The task in this exercise is to find the biaxial strain in the (001) plane that brings the band gap of LiIn2CuTe4 (I-4) to 1.45 eV, to within 0.01 eV, using GLLB-SC as implemented in GPAW. These values were computed on structures relaxed beforehand with PBEsol. Calculations are available only at the following settings: 0, +1, +2 and +3 %.

To start, we try 0 %, which gives 1.50 eV. Our first choice was an extreme setting, and it produced a value that is too high. Only one side of the range is left to search. Running +1 % gives 1.44 eV. Here the result meets the target within the tolerance, and the search is complete after two runs. An interpolated estimate for exactly 1.45 eV is about +0.83 %.